**Finding the strain along [001] under uniaxial stress that gives ZrCoP2 (P4/nmm) the wanted density**

I wanted to find the strain along [001] under uniaxial stress at which ZrCoP2 (P4/nmm) had a density of 6.02 g/cm³, to within 0.01 g/cm³, and ran PBE calculations in the unnamed plane-wave code to find it. Only the settings 0, +1, +2 and +3 % were available for runs, so I could not check anything in between.

The first run, at 0 %, gave 6.11 g/cm³.

Since stretching a crystal usually lowers its density and the current value was too high, the next run went to +1 %. That run gave 6.08 g/cm³.

Drawing a straight line through the last two results put the target at roughly +3.0 %, so I ran the closest available setting, +3 %. It gave 6.02 g/cm³.

That matched the target of 6.02 g/cm³ within the tolerance, so I stopped.